Objective: find the biaxial strain in its plane at which the mean nearest-neighbour distance of MgCl2 (single layer) reaches 2.5063 Å within 0.0009 Å. Each run is an HSE06 calculation in VASP 6.6.1. Runs are available only at the following settings: -0.5, 0, +0.5 and +1 %.

Run 1, at 0 %: 2.5038 Å. The current result is too low. It is known that stretching a crystal usually moves its atoms apart. Accordingly, +1 % is chosen next. Result: 2.5135 Å.

The target lies between the results at 0 % and +1 %. The next run is at +0.5 %, which lies between them, and gives 2.5082 Å. The search ends without a setting that satisfies the tolerance. Adjacent settings 0 % and +0.5 % bracket the target of 2.5063 Å, but both miss it by more than the tolerance. +0.5 % comes closest, with 2.5082 Å. By linear interpolation, the target would be reached at about +0.28 %.